The question was which of 10 crystals of space group P3m1 had a minimum optical phonon frequency of 86 cm⁻¹, within 5 cm⁻¹. The minimum optical phonon frequency was calculated with PBEsol in the unnamed code, one candidate at a time.

Earlier calculations had already given the bulk modulus for every candidate. These values are collected below.

```json
[
  {"candidate": "Ta3WC2", "bulk modulus (GPa)": 286},
  {"candidate": "Ta3MoN2", "bulk modulus (GPa)": 286},
  {"candidate": "SrZnCdAs2", "bulk modulus (GPa)": 56},
  {"candidate": "In4SbAs2P", "bulk modulus (GPa)": 53},
  {"candidate": "Al3NiPt", "bulk modulus (GPa)": 151},
  {"candidate": "Ge2Pb3C", "bulk modulus (GPa)": 49},
  {"candidate": "ZrTiVN3", "bulk modulus (GPa)": 293},
  {"candidate": "Zn3HgTe2Se2", "bulk modulus (GPa)": 52},
  {"candidate": "GaB2SbP2", "bulk modulus (GPa)": 108},
  {"candidate": "Zn2Cd2TeS3", "bulk modulus (GPa)": 58}
]
```

In choosing among the candidates, use was made of earlier results for crystals of space group P3m1: those with a higher bulk modulus had mostly shown a higher minimum optical phonon frequency.

The first candidate was Ge2Pb3C, whose minimum optical phonon frequency came out at 26 cm⁻¹. The result fell short of the target, and a candidate with a higher bulk modulus was chosen, Al3NiPt at 151 GPa. This gave 149 cm⁻¹. A linear estimate from the last two results placed the target near a bulk modulus of 99 GPa. The closest remaining candidate was GaB2SbP2, with 108 GPa, which gave 84 cm⁻¹. The crystal examined last was accordingly the one being looked for.